Which of 10 crystals of four elements has a longitudinal speed of sound of 2.61 km/s within 0.20 km/s is determined by PET-OMAD-S calculations in UPET, one candidate at a time.

Earlier calculations give the volume per atom of each candidate, listed below.

```
candidate   structure  volume per atom (Å³)
MgZn4Hg3S8        R3m                 21.75
Al3Ga2B3N8         Pm                  8.84
ZrVCN             R3m                 10.35
GeSn2Pb4C        P3m1                 31.38
MgAg2SnS4       I-42m                 23.21
AlIn2As2P       I-4m2                 25.41
Mg4Te2SeS         R3m                 28.56
ZrPtSn2S8        C2/m                 22.11
NbVPC             R3m                 12.25
YAlGaN3          P3m1                 10.63
```

In crystals of four elements, earlier results link a larger volume per atom mostly to a lower longitudinal speed of sound. This trend guides which candidate comes next.

1. The first candidate is ZrVCN, with a longitudinal speed of sound of 8.27 km/s.
2. The value is above the target. A candidate with a larger volume per atom, GeSn2Pb4C at 31.38 Å³, gives 2.54 km/s.

This is within tolerance of the target, 2.61 km/s, so this crystal is the one sought. The search took two runs.